## Selecting one of the crystals of space group C2 that contain germanium by formation energy

Among 8 crystals of space group C2 that contain germanium, one is sought whose formation energy equals −0.530 eV/atom to within 0.010 eV/atom. Calculations with r2SCAN+D3(BJ) in the unnamed plane-wave code are made for a single candidate at a time.

Earlier calculations give the following values of volume per atom for the candidates.

```
candidate      volume per atom (Å³)
ZrTiSi3Ge                      15.5
Al2Ga2GeSb2Te                  27.5
MgSi2GeO7                      10.2
TiNbSi3Ge                      14.4
TiTaSi3Ge                      14.4
BeCu2GeTe2Se2                  22.5
Zn2Ge2AsP3                     20.2
HfTiSi3Ge                      15.2
```

Earlier results for crystals of space group C2 that contain germanium show that those with a larger volume per atom mostly have a higher formation energy, and this guides the choice of candidates.

First to be calculated is Zn2Ge2AsP3, with a formation energy of −0.262 eV/atom. This is too high, so a crystal with a smaller volume per atom comes next: HfTiSi3Ge, whose volume per atom is 15.2 Å³. It gives −0.497 eV/atom. With the value above the target, a candidate with a smaller volume per atom is needed, and TiNbSi3Ge (14.4 Å³) gives −0.531 eV/atom. The result is within tolerance of the target, which identifies this as the crystal sought.